## Tuning the mean nearest-neighbour distance of ZrNbN2 (P-6m2) by varying the thickness of a film with (11-20) faces

Runs with PBEsol in Quantum ESPRESSO 7.5 were used to locate the thickness of a film with (11-20) faces at which the mean nearest-neighbour distance of ZrNbN2 (P-6m2) equals 2.1343 Å to within 0.0050 Å. The set of possible settings is fixed: 4.6, 6.1, 7.6 and 9.1 Å.

The first run is at 7.6 Å and gives 2.1154 Å. The result lies below the target, so a second point is needed to find the direction. At 4.6 Å the value is 2.0353 Å. The last change went in the wrong direction, so the next run is at 9.1 Å on the other side. That gives 2.1327 Å. At 9.1 Å the result is 2.1327 Å, so the target is met after three runs.